This search looked for a volume per atom of 21.2 Å³, within 0.5 Å³, among 11 crystals of two elements. The volume per atom was computed candidate by candidate with PBE+D3(BJ) in VASP 6.6.1.

Each candidate's mean atomic mass was available in advance and is tabulated here.

```
candidate  structure  mean atomic mass (u)
GaAs            Pa-3                 72.32
BiI        CsCl type                167.94
VS2        CdI2 type                 38.35
Se3S5             Cm                 49.65
SnO2          P6_222                 50.24
VSe2       CdI2 type                 69.63
CoSe          P4/nmm                 68.95
HfSe2       P6_3/mmc                112.14
TeO2            Pbca                 53.20
As2Se3          Pnma                 77.35
SnCl3          P-31m                 56.27
```

The choice of candidates followed a trend seen in earlier results for crystals of two elements: where the mean atomic mass was higher, the volume per atom was mostly larger as well.

First, SnCl3 was calculated. Its volume per atom came out as 27.7 Å³. Too high. A lower mean atomic mass was sought, and VS2, at 38.35 u, gave 16.0 Å³. A linear estimate from the last two results placed the target near a mean atomic mass of 46.31 u. The closest candidate left was Se3S5, at 49.65 u, which gave 21.5 Å³. The match was found here, after three runs.